The search seeks, among 13 crystals of space group Pmmm, one with a formation energy of −0.30 eV/atom to within 0.05 eV/atom, calculating each candidate in turn with TPSS in VASP. The mean nearest-neighbour distance of each candidate, known from earlier calculations, is listed below.

```
candidate   mean nearest-neighbour distance (Å)
NbCoNiIr                                  2.627
Ti3MoSi4                                  2.571
Ti3VSi4                                   2.564
Ti3TaSi4                                  2.595
CoNiIrMo                                  2.580
TiNbAl2                                   2.808
Ti3NbSi4                                  2.596
TiCoNiIr                                  2.600
Y2ScInN4                                  2.352
TiAl2Mo                                   2.714
TiAl2W                                    2.714
ZrHfTi6O16                                1.976
CoNiIrW                                   2.579
```

The choice is guided by earlier results for crystals of space group Pmmm, in which the formation energy is mostly higher where the mean nearest-neighbour distance is larger.

1. For TiCoNiIr, the first candidate, the formation energy comes out as −0.50 eV/atom.
2. Too low, so the search turns to a larger mean nearest-neighbour distance, choosing NbCoNiIr (2.627 Å), which gives −0.33 eV/atom.

This crystal meets the criterion, and the search concludes after two runs.